Share of Ge replaced by Si as a handle on the lattice parameter a of Ge3C (P-4m2)

We look for the share of Ge replaced by Si that gives Ge3C (P-4m2) a lattice parameter a of 3.58 Å, within 0.01 Å, using PET-OMAD-S calculations in UPET 0.3.1. For this exercise, the available settings are limited to 0, 33.3, 66.7, 83.3 and 100 %.

Starting at 83.3 %, the result is 3.41 Å. The value is too low. One run alone does not tell the direction, so we try 100 % next and get 3.40 Å.

The last step went the wrong way, so the next run is at 33.3 %, on the other side. It gives 3.55 Å. Continuing in the same direction, a run at 0 % yields 3.57 Å. That is close enough to 3.58 Å to lie within the tolerance, so the search stops after four runs.

The table below lists every run described above, in the order in which they were made.

| share replaced (%) | a (Å) |
|---|---|
| 83.3 | 3.41 |
| 100 | 3.40 |
| 33.3 | 3.55 |
| 0 | 3.57 |